Which of 13 crystals that contain iridium has a Debye temperature of 335.71 K, within 8.00 K? Candidates are calculated one by one with SevenNet-l3i5 in SevenNet. Candidates and their volume per atom, from earlier calculations:

```
candidate   structure  volume per atom (Å³)
Co4Ir            C2/m                11.675
Ta3NbIr4       I4/mmm                16.178
CoIrSiGe         P2_1                13.414
IrRu            P-3m1                14.220
BaCuIrAs2       I-4m2                21.501
VIr3       Cu3Au type                14.156
FeIr3      Cu3Au type                13.812
PdIrRe6         P-6m2                14.944
AlCu2Ir          Cmmm                13.396
HfNiIrSi2        Cccm                14.705
CuIr           P4/mmm                13.575
IrGe             C2/m                16.209
Co2Ir           P-3m1                12.380
```

The choice rests on earlier results for crystals that contain iridium. There, the Debye temperature is mostly lower where the volume per atom is larger. HfNiIrSi2 comes first, with a Debye temperature of 301.00 K. Too low. A crystal with a smaller volume per atom comes next: CuIr, at 13.575 Å³. It gives 198.35 K. The result for CuIr moved away from the target, against the rule of thumb. Volume per atom is not all that counts. To bring the value up, the next candidate has a smaller volume per atom: Co4Ir (11.675 Å³). It returns 429.02 K. A straight line through the last two results puts the target at a volume per atom of about 12.444 Å³. Closest among those left is Co2Ir (12.380 Å³), which gives 409.13 K. Too high. A crystal with a larger volume per atom comes next: CoIrSiGe, at 13.414 Å³. It gives 289.05 K. Joining the last two results by a straight line points to a volume per atom of roughly 13.012 Å³. AlCu2Ir lies nearest with 13.396 Å³ and yields 331.48 K. This is the crystal that was looked for.